It is to be determined at which strain along [110] under uniaxial stress a uniaxial stress of -2.1 GPa ± 0.2 GPa is obtained for LiZnAs (half-Heusler). SCAN+rVV10 calculations are run in VASP for this. No settings other than -2, -1, +1 and +2 % are accessible for the runs.

The search is started at -2 %, where -2.5 GPa results. Because more stretching needs more tensile stress, a value that is too low indicates on which side the next setting should lie. The setting +1 % was taken and yielded 1.1 GPa. As the target is bracketed by -2 % and +1 %, the run at -1 % is made next. It gives -1.4 GPa. The search ends without a setting inside the tolerance. Of the two neighbouring settings -2 % and -1 %, whose results enclose the target of -2.1 GPa, the closer one is -2 %, at -2.5 GPa. Linear interpolation between them places -2.1 GPa at about -1.6 %.